I search for the pressure that gives Li2O (antifluorite) a change in volume per atom of −4.10 % (tolerance 0.10 %), calculating with rigid-ion Morse in LAMMPS. I can only run the calculations at 1.5, 3, 4.5 and 6 GPa.

Run 1, at 3 GPa, gives −2.21 %. The value is above the target, but one point is not enough to know which way to go. At 6 GPa I get −4.12 %. Close enough to −4.10 %. I stop the search after two runs.